Setting the lattice parameter a of GaP (R-3m) by variation of share of P replaced by N

Task: find the share of P replaced by N at which GaP (R-3m) has a lattice parameter a of 5.614 Å (tolerance 0.050 Å). Calculations are run with MACE-MPA-0 in MACE 0.3.16. Runs are possible only at the following settings: 0, 16.7, 83.3 and 100 %.

The search begins at 0 %, which gives 6.601 Å. The first run was made at an end of the available range and gave a value that was too high, so only settings on one side remain. 16.7 % was run next and gave 6.445 Å. Since the last step fell short, the setting is moved on to 83.3 %, which gives 5.796 Å. The value moved toward the target without reaching it. At 100 %, further along, 5.589 Å is obtained. This is within the tolerance, and the search ends.